Among 11 crystals of space group R3m, a crystal with a band gap of 2.1 eV, within 0.2 eV, was sought. Candidates were calculated one after another with HSE06 in VASP. Structural relaxation had been carried out earlier with a different method, PBEsol.

The candidates and their known values of mean atomic mass were as follows.

```
candidate	mean atomic mass (u)
HgBiAs	161
Cd3Hg2SeS4	95
HgPbTeSe	154
TiSiC2	25
TiSi3O8	22
PtPbTeS	140
Rb2SeI3Cl3	82
HfSi3O8	33
Cd2AsI	107
Al2CS	25
ZrSi3O8	25
```

Earlier results for crystals of space group R3m had shown that those with a higher mean atomic mass mostly had a smaller band gap. This guided the choice of candidates.

First, HgPbTeSe was calculated, giving 0.8 eV. The value lay below the target. Cd2AsI, with a lower mean atomic mass of 107 u, was calculated next and gave 0.5 eV. Against the rule of thumb, the result for Cd2AsI lay further from the target than before. The mean atomic mass thus did not account for everything, and the search proceeded. A result that low called for a lower mean atomic mass. The next candidate, Rb2SeI3Cl3, with a mean atomic mass of 82 u, gave 2.2 eV. With this result, the crystal that had been sought was found after three runs.